Target: an ionisation energy of 5.955 eV (within 0.100 eV) among 12 films with (001) faces. Candidates are calculated one at a time with PBE using SIESTA 5.4.2. Before these calculations, all structures had been relaxed with PBEsol.

Known band gap of the candidates, from earlier calculations:

```
candidate      crystal structure              film  band gap (eV)
SiO2(001)                 rutile             9.4 Å           2.31
WPbO4(001)                I4_1/a             6.0 Å           2.63
TiO2(001)               I4_1/amd             4.8 Å           1.83
YNbO4(001)                  P2/c            13.1 Å           3.31
ZrGeO4(001)               I4_1/a             7.9 Å           3.77
Al2O3(001)                  C2/m            16.4 Å           2.90
SrZrO3(001)                 Pnma             5.8 Å           3.57
AlHO2(001)                  Pa-3             4.8 Å           4.44
SiSn(001)                   Pmma  12.1 Å, H-capped           0.35
ZrO2(001)               P4_2/mnm             8.1 Å           2.97
Mg6SiGe2(001)               Immm            20.2 Å           0.38
HfTiO4(001)                 P2_1             5.1 Å           2.87
```

Earlier results for films with (001) faces show that those with a larger band gap mostly have a higher ionisation energy. This trend guides the choice of candidates, and it applies only to films with (001) faces. Starting with SiO2(001), the calculated ionisation energy is 6.635 eV. This is too high, so a crystal with a smaller band gap is next: Mg6SiGe2(001), with 0.38 eV. It gives 3.646 eV. A linear estimate through the last two points gives a band gap of about 1.87 eV, so TiO2(001), at 1.83 eV, is next. It yields 5.902 eV. This matches the target of 5.955 eV within the tolerance, so the crystal is the one looked for.